Among 11 films with (110) faces, one with an ionisation energy of 4.64 eV, within 0.08 eV, was sought. Candidates were calculated one after another with WC in Quantum ESPRESSO 7.5. Structure relaxation had been done earlier with PBEsol.

Each candidate's band gap, as obtained in earlier calculations, is given in the following table.

```
candidate        crystal structure                    film  band gap (eV)
Sc4AlN5(110)                  C2/m                   8.8 Å           0.69
ZrO2(110)                        –  7 Å, Zr at the surface           3.26
Si(110)                    diamond        11.5 Å, H-capped           0.85
Cs2PtI2Br4(110)                  –   8 Å, I at the surface           0.90
SiO2(110)                   rutile                   5.9 Å           4.11
Cs2PtBr6(110)                    –  8 Å, Br at the surface           1.64
Zr3W2O10(110)                    –   7 Å, W at the surface           0.31
Y2Si2O7(110)                  C2/m                  16.1 Å           4.31
AlSb(110)              zinc blende                  15.2 Å           0.47
AlN(110)               zinc blende                   9.3 Å           2.60
GaAlN2(110)                      –  8 Å, Al at the surface           0.98
```

Earlier results for films with (110) faces showed that those with a larger band gap mostly had a higher ionisation energy. This trend guided the choice of candidates.

The search began with Sc4AlN5(110), which gave 3.24 eV.

Below target, so the search moved to a larger band gap: AlN(110) (2.60 eV) gave 5.73 eV.

From the last two points, a straight line gave about 1.76 eV for the band gap at the target. Cs2PtBr6(110), with 1.64 eV, was nearest among those left and gave 6.36 eV.

The result for Cs2PtBr6(110) moved away from the target, against the rule of thumb, so the band gap was not all that counted. The search continued. Since the value exceeded the target, Si(110) was chosen for its smaller band gap of 0.85 eV. Its result was 4.65 eV.

This was the crystal sought, and the search for 4.64 eV ended after four runs.